For LiZnAs (half-Heusler), I want to know at which share of As replaced by P the longitudinal speed of sound equals 5.1 km/s to within 0.1 km/s. I run the unnamed code with PBE at a series of settings to find out. My runs are restricted to 0, 25, 50, 75 and 100 %.

I started at 0 %, which gives 4.8 km/s. First run: extreme setting, value too low. Remaining settings lie on one side. Run at 50 % gives 5.4 km/s. On a linear estimate through the last two runs, the target lies at about 25 %. I used 25 %, the nearest available, and obtained 5.1 km/s. This is within the tolerance, so I stopped the search after three runs.

The table below lists all the runs I have described so far, in the order I made them.

```json
[
  {"share replaced (%)": 0, "longitudinal speed of sound (km/s)": 4.8},
  {"share replaced (%)": 50, "longitudinal speed of sound (km/s)": 5.4},
  {"share replaced (%)": 25, "longitudinal speed of sound (km/s)": 5.1}
]
```